The goal is a volume per atom of 24.33 Å³ for W5Te8 (C2/m), within 0.02 Å³. We change the strain along [001] under uniaxial stress and calculate the volume per atom with r2SCAN, using VASP 6.6.1. The available settings are -1.5, -0.75, 0, +0.75 and +1.5 %. No other values can be used.

The first run is at 0 %. It gives 24.12 Å³. The value so far is too low. Since stretching a crystal usually gives it more volume, we move to +0.75 %. It gives 24.22 Å³. A straight line through the last two points crosses the target near +1.58 %. The closest setting we can run is +1.5 %. It gives 24.32 Å³. The result at +1.5 % is 24.32 Å³. This is close enough to 24.33 Å³, so we stop here.